# Sb (R-3m): choosing the pressure to obtain a given lattice parameter c

The question is at which pressure the lattice parameter c of Sb (R-3m) reaches 10.456 Å, to within 0.030 Å. Calculations with VASP at the PBEsol level are used to answer it. Calculations are, however, available only at 0, 1.5, 3 and 6 GPa, so the answer must be drawn from these settings alone.

The first run, at 0 GPa, gives 11.045 Å. It is known that pressure usually shortens the lattice parameters. As the result obtained so far is too high, the search moves accordingly to 3 GPa, where the value is 10.702 Å. Taking the last two results to lie on a straight line gives an estimate of about 5.2 GPa, and the run is made at the nearest available setting, 6 GPa. It gives 10.465 Å. This falls within the tolerance, and the search concludes after three runs.